This section looks for the thickness of a film with (110) faces that gives MgSe (zinc blende) a mean nearest-neighbour distance of 2.510 Å, within 0.003 Å. All runs use r2SCAN in VASP. Calculations are available only at 4.2, 8.4, 12.6 and 16.8 Å.

At 4.2 Å, the first run gives 2.487 Å. A value that is too low came from the first run. That run used a setting at the end of the range. The remaining candidates all lie on one side. 8.4 Å comes next. The result is 2.511 Å. This is within the tolerance. The search ends here.